**Adjustment of the strain along [100] under uniaxial stress to reach a chosen density for Sc2GeTe2Se2 (I-4m2)**

Target: a density of 5.034 g/cm³ for Sc2GeTe2Se2 (I-4m2), within 0.004 g/cm³. The setting varied is strain along [100] under uniaxial stress, and each run is carried out with PBE in GPAW. No intermediate settings are available, as runs are limited to 0, +0.75, +1.5 and +2.25 %.

We start at 0 %, which gives 5.117 g/cm³. At this point the result is too high. It is known that stretching a crystal usually lowers its density, so the search moves to +1.5 %, obtaining 5.060 g/cm³. A linear estimate from the last two results puts the target at roughly +2.18 %, so the next run is at +2.25 %. It gives 5.031 g/cm³. That is within the tolerance of the target value, and no further runs are needed.